# Minimum direct gap of films that contain arsenic: search for a target value

The minimum direct gap was to come to 1.33 eV, within 0.06 eV, for one of 10 films that contain arsenic. The candidates were calculated singly with PBEsol in VASP. For each candidate the mean nearest-neighbour distance was known from earlier calculations, as listed in the following table.

```
candidate          crystal structure                    film  mean nearest-neighbour distance (Å)
Ga5SbAs2P2(010)                   Cm                   4.0 Å                                2.353
AlInAs2(11-20)                   R3m                   8.3 Å                                2.507
Al2GaAsP2(010)                  Imm2                   7.8 Å                                2.356
AgAsO2(001)                       C2                  18.9 Å                                1.898
In5As3P2(110)                      –  11 Å, P at the surface                                2.582
AlAs(001)                       Pa-3                  10.4 Å                                2.415
AlGaAsN(11-20)                  P3m1                   3.5 Å                                1.956
Al2GaSbAs2(11-20)               P3m1                   8.3 Å                                2.481
Ga5As2P3(100)                     C2                   4.4 Å                                2.523
Al4GaAsP4(010)                    Cm                   7.8 Å                                2.345
```

For films that contain arsenic, a larger mean nearest-neighbour distance had mostly gone with a smaller minimum direct gap in earlier results, and this was used to decide which candidate to try. The first candidate was AlGaAsN(11-20), with a minimum direct gap of 2.18 eV. This was too high, so a crystal with a larger mean nearest-neighbour distance came next: Al4GaAsP4(010), whose mean nearest-neighbour distance was 2.345 Å. It gave 1.42 eV. By a straight line through the last two points, the target lay at a mean nearest-neighbour distance of about 2.391 Å. Among the remaining candidates AlAs(001) was nearest (2.415 Å) and gave 1.38 eV. This crystal met the target within the tolerance, so the search ended here.